Finding one of the crystals of space group P6_3/mmc with the wanted density

The question for this part of the work was which of 12 crystals of space group P6_3/mmc reaches a density of 6.6 g/cm³, within 0.2 g/cm³. We answered it with r2SCAN calculations in VASP, one candidate after another.

The mean atomic mass of every candidate is already known and is listed in the table below.

```
candidate,mean atomic mass (u)
Ga,69.72
LiF,12.97
InSe,96.90
NaCl,29.22
Al,26.98
KF,29.05
NaF,20.99
Ca,40.08
SiSe3,66.25
Mo,95.95
P,30.97
SnO,67.35
```

Since earlier work on crystals of space group P6_3/mmc found that a higher mean atomic mass usually accompanies a higher density, the candidates were chosen with this in mind.

1. Our starting point was Al, for which the calculation gave 2.8 g/cm³.
2. The result was too low. We therefore chose a candidate with a higher mean atomic mass, Ga with 69.72 u, and obtained 6.6 g/cm³.

That matches the target of 6.6 g/cm³, and the search was complete.